Which of 9 crystals that contain sulfur has an effective hole mass of 1.05 mₑ within 0.03 mₑ? Candidates are calculated one at a time with GFN1-xTB in tblite. Structural relaxation was done separately, with PBE+D3(BJ), prior to these calculations.

Known band gaps of the candidates, from earlier calculations, are as follows.

```
candidate         band gap (eV)
W2MoSeS5 (Cm)               1.9
WMoS4 (C2/m)                1.9
W4Se7S (Cm)                 1.6
Mo4Se3S5 (Pm)               1.4
WMo3Se3S5 (Cm)              1.6
W3MoS8 (Imm2)               1.8
NbReMo2S8 (Imm2)            0.8
WMo2Se2S4 (Cm)              1.7
W4SeS7 (Cm)                 1.9
```

Within crystals that contain sulfur, earlier results link a larger band gap to a smaller effective hole mass in most cases. The selection relies on this.

1. First run: NbReMo2S8, giving 3.16 mₑ.
2. The result is above the target, so the next candidate has a larger band gap: W2MoSeS5, at 1.9 eV. It gives 1.07 mₑ.

This crystal meets the target of 1.05 mₑ within tolerance. The search ends after two runs.